For PdTe (NiAs type), we search for the biaxial strain in the (0001) plane that brings the Fermi velocity to 5.71 ×10⁵ m/s, accepting any result within 0.01 ×10⁵ m/s. All runs use r2SCAN in the unnamed code. Runs are available at -1.5, -0.75, 0, +0.75 and +1.5 % and at no other settings.

A first calculation at 0 % returns 5.78 ×10⁵ m/s. The result is too high, but a single run says nothing about which way to go. A second run at +0.75 % gives 5.80 ×10⁵ m/s. The direction was wrong. A run at −0.75 %, on the other side, yields 5.75 ×10⁵ m/s. The linear estimate from the last two runs is about −1.95 %. The nearest setting we can use is −1.5 %, and it gives 5.71 ×10⁵ m/s. With this result inside the tolerance, we stop after four runs.